**Selecting from crystals of space group P6_3/mmc by band gap**

The aim is to find, among 9 crystals of space group P6_3/mmc, a crystal whose band gap is 1.131 eV to within 0.070 eV. The band gap was computed with rSCAN in GPAW, one candidate at a time. The crystal structures used here had been relaxed beforehand with PBE. For all candidates, the mean atomic mass is already known. The values are given in the following table.

```
candidate  mean atomic mass (u)
Zn2In2O5                  48.93
GaAgO2                    52.40
Cu                        63.55
Mg2In2O5                  39.80
MoC                       53.98
NbCo3                     67.43
ScN                       29.48
NbC                       52.46
C                         12.01
```

In earlier results for crystals of space group P6_3/mmc, the mean atomic mass and the band gap mostly move in opposite directions, so that a higher mean atomic mass goes with a smaller band gap. We use this to pick candidates. A first calculation for C gives 3.638 eV. Since the result is too high, we moved to a higher mean atomic mass and calculated Zn2In2O5 (48.93 u), obtaining 1.146 eV. This crystal satisfies the target of 1.131 eV, which ends the search.